Using ABINIT at the PBE level, I search 11 crystals that contain sodium for an effective hole mass of 1.784 mₑ, with a tolerance of 0.100 mₑ, calculating one candidate at a time.

For each candidate, earlier calculations provide the band gap, which I list below.

| candidate | structure | band gap (eV) |
|---|---|---|
| Na2AlGaSi4O12 | C2 | 4.643 |
| Na3Sb | P6_3/mmc | 0.367 |
| Na3Li3P2 | P3m1 | 1.081 |
| NaAlSi2N4 | I-4 | 3.018 |
| Na3ClO | Pm-3m | 2.059 |
| Na2YAuCl6 | Fm-3m | 1.853 |
| Na2AlInSi4O12 | C2 | 4.252 |
| NaLi6BiO6 | R-3m | 1.332 |
| NaSbO2 | C2/c | 1.492 |
| Na6SbPS8 | P-4 | 1.769 |
| Na3Li3Sb2 | P3m1 | 0.903 |

In earlier results for crystals that contain sodium, candidates with a larger band gap mostly showed a larger effective hole mass. I choose the next candidate accordingly.

1. The first candidate is NaSbO2, for which I obtain 1.087 mₑ.
2. Since the value is too low, the next candidate should have a larger band gap. I take Na2YAuCl6 (1.853 eV), which yields 0.830 mₑ.
3. The value for Na2YAuCl6 runs against the expected trend, so I cannot rely on the band gap alone. Since the value is too low, the next candidate should have a larger band gap. I take NaAlSi2N4 (3.018 eV), which yields 2.510 mₑ.
4. Following a straight line through the last two results, the target should lie near a band gap of 2.515 eV. The closest remaining candidate, Na3ClO at 2.059 eV, gives 1.749 mₑ.

This crystal is the one sought, as its value is close enough to 1.784 mₑ to meet the tolerance.